Pressure as a means of setting the mean nearest-neighbour distance of CaZrO3 (cubic perovskite)

We determine the pressure at which the mean nearest-neighbour distance of CaZrO3 (cubic perovskite) reaches 2.2079 Å to within 0.0010 Å, using PBEsol calculations in Quantum ESPRESSO. No settings other than 0, 1.5, 3 and 4.5 GPa were included in the calculations.

The search begins at 4.5 GPa, where the value is 2.1984 Å. The present value is too low. Because pressure usually brings the atoms closer together, the appropriate next setting is 3 GPa, and this yields 2.2045 Å.

A linear estimate from the two latest runs gives approximately 2.2 GPa. Running at the nearest available setting, 1.5 GPa, yields 2.2107 Å. No admissible setting is found: 1.5 GPa and 3 GPa are neighbouring settings whose results bracket 2.2079 Å, but neither lies within the tolerance. The nearest result, 2.2107 Å, is obtained with 1.5 GPa, and a straight line between the two results reaches the target at about 2.2 GPa.